**Finding the share of S replaced by Se that gives SnS2 (Fd-3m) a chosen lattice parameter a**

Sought: the share of S replaced by Se at which SnS2 (Fd-3m) has a lattice parameter a of 10.8479 Å, within 0.0200 Å. Calculations with rev-vdW-DF2 in VASP. Calculations can be run at 0, 25, 62.5, 87.5 and 100 % and at no other settings.

First run at 62.5 % gives 10.7211 Å.

Too low, direction unknown from one run. Second run at 25 % gives 10.5352 Å.

A straight line through the last two runs reaches the target at about 88 %. The nearest available setting, 87.5 %, gives 10.8409 Å.

This meets the target: 10.8409 Å at 87.5 %, reached in three runs.